How pressure controls the change in volume per atom of Ti2SiPb3O9 (P4/mmm)

The task: find the pressure at which the change in volume per atom of Ti2SiPb3O9 (P4/mmm) comes to −1.157 %, within 0.200 %. The runs use PBEsol in VASP 6.6.1. We may pick from 2.5, 5, 7.5 and 10 GPa. No other setting can be run.

We start at 10 GPa. The result is −4.540 %. Because the first run sat at the end of the range and came out too low, only one side can be searched. 7.5 GPa is tried next. It yields −3.507 %. Next comes a linear estimate. The last two runs point to about 1.8 GPa. At 2.5 GPa, the closest setting, the result is −1.238 %. This is within the tolerance. The search ends.